Crystals that contain titanium: selection by Debye temperature

The question addressed was which of 10 crystals that contain titanium would have a Debye temperature of 309.00 K with a tolerance of 10.00 K. Calculations with SevenNet-l3i5 in SevenNet 0.13.0 were performed on one candidate at a time. The following table gives the mean atomic mass of each candidate, which was known before the search began.

```
candidate   structure  mean atomic mass (u)
Hf2TiNbN4       I-4m2                    69
BaSrTiSnO6       Pmm2                    49
HfTiVN3         P-3m1                    53
TiSnPb2O6        Pmm2                    68
HfTiW2Si4        Pmm2                    88
TiNb2CN2         P3m1                    46
TiV3N4          Pm-3m                    32
Ba2TiRuO6       Fm-3m                    52
ZrTiO2            P-6                    43
HfTi2N3         P-3m1                    53
```

In earlier results for crystals that contain titanium, crystals whose mean atomic mass was higher mostly had a lower Debye temperature. Candidates were chosen with this in mind.

The first candidate was HfTi2N3, whose Debye temperature came out as 599.70 K.

As the value exceeded the target, the next candidate was HfTiW2Si4, whose mean atomic mass was higher at 88 u. The result was 302.81 K.

The value agreed with the target of 309.00 K, so this crystal was taken as the one sought.